Which of the crystals that contain selenium has the wanted band gap?

Among 12 crystals that contain selenium, we look for one with a band gap of 1.78 eV, within 0.20 eV. The band gap is calculated with PW91 using SIESTA 5.4.2, for one candidate after another. The crystal structures were relaxed beforehand with r2SCAN, a different method from the one used for these values. The table below gives the known mean atomic mass of each candidate.

```
candidate          mean atomic mass (u)
Mg5HgSe2S4 (Cm)                    50.7
MgZn4HgSe2S4 (Cm)                  64.4
ZrHfSe4 (Cmmm)                     97.6
Cs2CdSe2O6 (R-3m)                  57.5
Tl2CdSe2O6 (R-3m)                  70.5
Rb2CdSe2O6 (R-3m)                  48.8
Sn4Pb2Se5S (Cm)                   109.7
Zn5HgSe2S4 (Cm)                    67.8
K2CdSe2O6 (R-3m)                   40.4
Pb5Se2S3 (Immm)                   129.0
Cd2TeSe (R-3m)                    107.8
Mg4ZnHgSe2S4 (Cm)                  54.1
```

Among crystals that contain selenium, earlier results show a general pattern: where the mean atomic mass is higher, the band gap is mostly smaller. This helps guide the search.

The search starts with Zn5HgSe2S4, which gives 1.08 eV. Below the target: a lower mean atomic mass is needed, and Mg4ZnHgSe2S4, at 54.1 u, gives 1.72 eV. This crystal therefore meets the target, and the search stops after two runs.